**MoSeS (single layer): biaxial strain in its plane required for a specified mean nearest-neighbour distance**

The mean nearest-neighbour distance of MoSeS (single layer) depends on the biaxial strain in its plane, and r2SCAN runs in VASP are used to find where it reaches 2.4453 Å, within 0.0020 Å. Calculations can be performed at -3, -1.5, 0, +1.5 and +3 % only.

The first run, at +3 %, gives 2.4669 Å. The result is too high, and because stretching a crystal usually moves its atoms apart, the search moves to +1.5 %. This run gives 2.4556 Å. From the last two runs, a linear estimate places the target at about +0.1 %. At 0 %, the nearest setting available, the result is 2.4449 Å. That lies within the tolerance, which ends the search.